Using the chgnet package with CHGNet 0.3.0, we go through 13 point defects in crystals that contain tellurium, one at a time, to find a change in volume per atom of -2.7 % within 0.2 %. For each candidate, the distance to the site's neighbours is known from earlier calculations and appears below.

```
candidate,crystal structure,defect,mean distance to neighbours (Å)
MgCd3Te4,R3m,6.25% As,2.642
Cd2TeS,P3m1,"25% Sb, +3% biaxial strain in the (0001) plane",2.802
MnNiTeSe,P3m1,11.1% P,2.277
GeSnTeSe,R3m,"In-doped, cell of 28 atoms",2.655
MnZn2NiTe4,Pmm2,"6.25% P, +2% biaxial strain in the (001) plane",2.394
Ca4Te3Se,Pm-3m,"Y-doped, cell of 32 atoms",3.066
ZnCd2Te2Se,Imm2,"V-doped, cell of 30 atoms",2.554
MgTe,wurtzite,"Se-doped, cell of 36 atoms",2.618
SnPb4Te5,R-3m,"Bi-doped, cell of 30 atoms",3.168
LiTeH,Pmc2_1,25% P,1.445
ZnAg2SiTe4,I-4,"Ga-doped, cell of 40 atoms",2.664
Ga2CdTe4,I-4,"Cu-doped, cell of 35 atoms",2.585
AgInTe2,I-42d,"Sb-doped, cell of 32 atoms",2.774
```

In earlier results for point defects in crystals that contain tellurium, distance to the site's neighbours and change in volume per atom mostly rise together: a larger distance to the site's neighbours tends to mean a larger change in volume per atom.

First up is MnZn2NiTe4 with 6.25% P. Its change in volume per atom is -2.4 %. With the result above the target, the next choice is MnNiTeSe with 11.1% P, which has a smaller distance to the site's neighbours of 2.277 Å. Its result is -2.7 %. This crystal is the one we were looking for, and the search stops here.